The strain along [0001] under uniaxial stress at which Cu2TeSe (P-6m2) reaches a given transverse strain

The task here is to find the strain along [0001] under uniaxial stress at which the transverse strain of Cu2TeSe (P-6m2) comes to -0.657 %, within 0.060 %. We answer it by calculation with r2SCAN in the unnamed plane-wave code. Only a discrete set of settings can be examined here, namely -1.6, -0.8, +0.8 and +1.6 %.

Starting at -1.6 %, we find 0.607 %. The value so far is too high. Since a crystal that is stretched in one direction usually shrinks across it, the next setting lies on the side that corrects this, and it is +0.8 %. It gives -0.321 %. The last two runs, joined by a straight line, point to roughly +1.67 %. At +1.6 %, the nearest available setting, the result is -0.634 %. The target of -0.657 % is thus met within the tolerance, and the search ends.

It is useful to see the whole sequence at once, and the table below gives each run in the order in which it was made.

```
strain (%),transverse strain (%)
-1.6,0.607
0.8,-0.321
1.6,-0.634
```